Finding the biaxial strain in the (001) plane that gives NiSe (rock salt) the wanted volume per atom

Using PBEsol in VASP, I vary the biaxial strain in the (001) plane until the volume per atom of NiSe (rock salt) is 15.05 Å³ to within 0.02 Å³. I can only run the calculations at 0, +0.5, +1 and +1.5 %.

First setting tried: +1 %. Result: 14.94 Å³. The current value is too low, and stretching a crystal usually gives it more volume. That points me to +1.5 %, which came out at 15.06 Å³.

Good enough: the result is within tolerance, and I made two runs in total. Between the runs, an interpolation puts exactly 15.05 Å³ at about +1.458 %.